Candidates: 11 crystals of two elements. The density of each is calculated in turn with PBEsol in the unnamed plane-wave code until one reaches 16.7 g/cm³ within 0.5 g/cm³.

The table below gives the mean atomic mass of every candidate, which is known beforehand.

```json
[
  {"candidate": "HfRu3 (Pmm2)", "mean atomic mass (u)": 120.4},
  {"candidate": "Ru5Si3 (Pbam)", "mean atomic mass (u)": 73.7},
  {"candidate": "HfO2 (P-43m)", "mean atomic mass (u)": 70.2},
  {"candidate": "AlPt3 (P4/mbm)", "mean atomic mass (u)": 153.1},
  {"candidate": "CdTe (zinc blende)", "mean atomic mass (u)": 120.0},
  {"candidate": "CoP3 (Im-3)", "mean atomic mass (u)": 38.0},
  {"candidate": "ZrV2 (P6_3/mmc)", "mean atomic mass (u)": 64.4},
  {"candidate": "HfSi7 (P-43m)", "mean atomic mass (u)": 46.9},
  {"candidate": "CaSe (I4/mmm)", "mean atomic mass (u)": 59.5},
  {"candidate": "CuF2 (P2_1/c)", "mean atomic mass (u)": 33.8},
  {"candidate": "Fe2As (P4/nmm)", "mean atomic mass (u)": 62.2}
]
```

For crystals of two elements, earlier results show that those with a higher mean atomic mass mostly have a higher density. The next candidate is chosen on this basis. CaSe is calculated first. Its density is 3.8 g/cm³. The result is below the target, so the next candidate has a higher mean atomic mass: AlPt3, at 153.1 u. It gives 17.5 g/cm³. The result is above the target, so the next candidate has a lower mean atomic mass: HfRu3, at 120.4 u. It gives 13.5 g/cm³. Search closed without a match. The results so far and the search rule place the wanted crystal at a mean atomic mass between 120.4 u and 153.1 u. None of the untried candidates falls in that interval. Closest result: AlPt3, at 17.5 g/cm³.